Among 11 crystals of three elements, one with a band gap of 2.8 eV (tolerance 0.1 eV) is sought. Candidates are calculated one after the other with WC in SIESTA. Before these calculations, all structures were relaxed with PBEsol. The following table lists the candidates together with their known mean atomic mass.

```
candidate          mean atomic mass (u)
YTlTe2 (I4/mcm)                     137
CdZnS2 (P-4m2)                       60
FeRu2Sn (Heusler)                    94
Al2GaN3 (P3m1)                       28
ScNbO4 (P-4m2)                       34
CuScO2 (R-3m)                        35
Zr2HfS6 (P-3m1)                      61
MnCoNi2 (Pmmm)                       58
ZrHf2C3 (P-3m1)                      81
CoNi9Pt2 (P4/mmm)                    81
Si4GeSn (Imm2)                       51
```

The choice of candidates is guided by earlier results for crystals of three elements, in which a higher mean atomic mass mostly came with a smaller band gap.

The search begins with Si4GeSn. Its calculated band gap is 0.2 eV.

The result lies below the target. We therefore move to a lower mean atomic mass and calculate Al2GaN3 (28 u), which yields 3.0 eV.

A straight line through the last two results places the target at a mean atomic mass of about 30 u. The closest remaining candidate is ScNbO4 (34 u), which gives 1.8 eV.

The search was stopped after three runs. Its rule, together with the values obtained, points to a mean atomic mass somewhere between 28 u and 34 u, and no untried candidate lies there. The closest result was the one for Al2GaN3, which gave 3.0 eV.